# Finding the pressure at which KNbO3 (P4mm) attains a target density

This section determines the pressure at which KNbO3 (P4mm) has a density of 4.49 g/cm³, to within 0.02 g/cm³, using PBE calculations in the unnamed plane-wave code. Only a fixed set of settings could be run, namely -2, -1, 0, 0.9, 1.8, 2.1, 4.2, 4.5, 9, 15, 18, 22.5, 30, 45 and 60 GPa.

A first run at 45 GPa resulted in 5.46 g/cm³. It is known that pressure raises the density. Because the current value was too high, this pointed to 22.5 GPa as the next setting, and the run there gave 5.07 g/cm³. According to a linear estimate, the target lies at about -10.96 GPa. The run at -2 GPa, as close to this as the settings allow, gave 3.60 g/cm³. From a straight line through the previous two runs, I estimated about 12.83 GPa. The nearest setting available was 15 GPa, where the value came out as 4.91 g/cm³.

A linear estimate from the last two results puts the target near 9.55 GPa. I used the closest available setting, 9 GPa, which gave 4.77 g/cm³. Since the target falls between the values at -2 GPa and 9 GPa, the next run was at 1.8 GPa, between the two. The result was 4.53 g/cm³. A straight line through the last two runs reaches the target at about 0.60 GPa. The nearest available setting is 0.9 GPa, and it gave 4.49 g/cm³. This is within the tolerance, so the search ended there after seven runs.